# Matching a wanted density among crystals of three elements

To find which of 11 crystals of three elements reaches a density of 3.56 g/cm³, to within 0.60 g/cm³, the candidates go through PBEsol calculations in VASP one at a time. We already have the mean atomic mass of each crystal, as listed here.

| candidate | mean atomic mass (u) |
|---|---|
| Mg2CdP2 (P-4m2) | 44.6 |
| Ti3C2F (P-4m2) | 31.1 |
| AuHO2 (Pa-3) | 57.5 |
| Zr3Hf5N8 (Cm) | 79.9 |
| TaGaPt2 (Heusler) | 160.2 |
| GaCuCl4 (Cmmm) | 45.8 |
| TiGeO4 (F-43m) | 30.7 |
| ZrSi3O8 (P-4m2) | 25.3 |
| Co4NiSi10 (Immm) | 38.4 |
| GaPt5P (P4/mmm) | 153.7 |
| CoHO2 (Cmcm) | 23.0 |

Within crystals of three elements, earlier results link a higher mean atomic mass to a higher density in most cases. That link steers the choice. The search starts with TaGaPt2, whose density turns out to be 16.85 g/cm³. The value is above the target, so the next choice is Mg2CdP2, with a lower mean atomic mass of 44.6 u, and it gives 3.82 g/cm³. That is close enough to the target to end the search, after two runs, with this crystal.